Finding the pressure that gives IrO2 (rutile) a target elastic constant C11

At which pressure does the elastic constant C11 of IrO2 (rutile) reach 360.8 GPa, within 2.0 GPa? I answer this with PET-OMAD-S calculations in UPET. Only the settings 0, 3, 6, 9 and 12 GPa can be calculated here.

At 0 GPa, the first result is 322.5 GPa. The first run uses the setting at one end of the range and gives a value that is too low. Only settings on one side remain, so 6 GPa comes next. It gives 342.3 GPa. From a straight line through the last two points, the target should lie at about 11.6 GPa. The closest setting I can use is 12 GPa, and it gives 360.0 GPa. With this, the search is done. The result is within the tolerance, and it took three runs.